The aim was to find the strain along [0001] under uniaxial stress at which the band gap of GaAl3N4 (P3m1) reached 3.451 eV, within 0.010 eV. This was determined by calculations with LDA in VASP. The runs were restricted to the following settings: -0.8, 0, +0.8 and +1.6 %.

The search began at 0 %, where the calculation gave 3.525 eV. Because the value was too high and the direction of change was not yet known, +0.8 % was tried next, with a result of 3.450 eV. This was within the tolerance, and the search ended. An interpolation between the runs gave about +0.789 % as the setting for exactly 3.451 eV.